Using LDA in VASP, we will calculate the formation energy of 15 crystals of space group P-3m1 one by one until we find one at −0.39 eV/atom, allowing a deviation of 0.09 eV/atom. Since the volume per atom of each candidate was calculated earlier, we can list it right away:

\begin{tabular}{lr}
\hline
candidate & volume per atom (Å³) \\
\hline
Mg2CdO3 & 10.22 \\
Hf5TaSi2C4 & 13.70 \\
Al5InN6 & 8.81 \\
Hf2TiCN2 & 10.78 \\
VMo3N4 & 9.36 \\
Ti4Ta2CN & 13.40 \\
ReMo2O9 & 13.31 \\
Nb2CrCN2 & 9.96 \\
In3Au2 & 21.95 \\
WMo3N4 & 9.74 \\
Al2PdGe2 & 17.38 \\
Zr2HfN3 & 11.46 \\
ZnPtSn2 & 20.20 \\
Si2SeS3 & 18.38 \\
Mg2ZnO3 & 9.15 \\
\hline
\end{tabular}

Since earlier results for crystals of space group P-3m1 show that a larger volume per atom mostly comes with a higher formation energy, the volume per atom gives us a hint about where to look.

We begin with Nb2CrCN2. Its calculated formation energy is −0.82 eV/atom. This is too low, so a crystal with a larger volume per atom is taken next: Zr2HfN3, with 11.46 Å³. It gives −2.20 eV/atom. Here Zr2HfN3 breaks the rule of thumb, since its result lies further from the target. This shows that volume per atom is not everything, so we keep searching. Because the result is too low, we choose ZnPtSn2, whose volume per atom of 20.20 Å³ is larger. Its result is −0.35 eV/atom. This time ZnPtSn2 gives −0.35 eV/atom, which is within the tolerance. We can stop after three runs.